Finding the thickness of a film with (110) faces that gives AlSb (zinc blende) a target ionisation energy

At which thickness of a film with (110) faces does the ionisation energy of AlSb (zinc blende) come to 5.269 eV, within 0.005 eV? Calculations with HSE06 in VASP 6.6.1 answer the question. All structures use geometries that PBE relaxed beforehand. The data set contains runs at 4.4, 8.8, 13.2 and 17.6 Å only.

The first run, at 17.6 Å, gives 5.255 eV. The search opens at the extreme setting, and the result falls short of the target. Settings on one side are all that is left, and the next run, at 8.8 Å, yields 5.306 eV.

The target lies between the results at 8.8 Å and 17.6 Å, so the next run goes to 13.2 Å, between them. It gives 5.267 eV. With this result inside the tolerance, the search is complete.